The aim here is to find the biaxial strain in the (001) plane at which SiO2 (rutile) has an in-plane stress of 10.811 GPa, within 2.000 GPa. The calculations use BKS in LAMMPS 22 Jul 2025. Keep in mind that results exist only at -3, -1.5, +1.5 and +3 %.

The search begins at -1.5 %, with a result of -11.996 GPa. So far the result is too low. We know that more stretching needs more tensile stress, so the search moves to +3 %. That run gives 18.086 GPa. From the last two runs, a linear estimate gives roughly +1.9 %. The next run is at +1.5 %, the nearest available, and gives 10.099 GPa. That result is within the tolerance, which ends the search.